This section determines which strain along [100] under uniaxial stress brings the mean nearest-neighbour distance of Ti2N2O (Cmc2_1) to 1.8505 Å within 0.0004 Å, using PET-OMat-S in UPET. Calculations are available only at -4.5, -3, -1.5 and 0 %.

The initial run is made at 0 % and gives 1.8590 Å. So far the value is too high. It is known that stretching a crystal usually moves its atoms apart. The next run accordingly used -1.5 % and obtained 1.8552 Å. A straight line through the last two runs reaches the target at about -3.4 %. The nearest available setting is -3 %, which gives 1.8517 Å. This moved toward the target without reaching it. Continuing in the same direction to -4.5 % gives 1.8503 Å. This lies within the tolerance, and the search ends after four runs. By interpolation between the runs, the setting for exactly 1.8505 Å is about -4.29 %.

The table that follows gives each run from the preceding description in chronological order.

```
strain (%)	mean nearest-neighbour distance (Å)
0	1.8590
-1.5	1.8552
-3	1.8517
-4.5	1.8503
```